At what share of S replaced by Te does the maximum zone-centre vibration frequency of BaS (rock salt) come to 176 cm⁻¹, within 4 cm⁻¹? Calculations with PBEsol in Quantum ESPRESSO answer this. Results are available solely for 0, 25, 50 and 100 %.

Run one, at 25 %, gives 154 cm⁻¹.

As the value is too low and the trend unknown, a second run at 100 % yields 104 cm⁻¹.

The last step went the wrong way, so 0 %, on the other side, is next, giving 176 cm⁻¹.

This meets the target within the tolerance and concludes the search.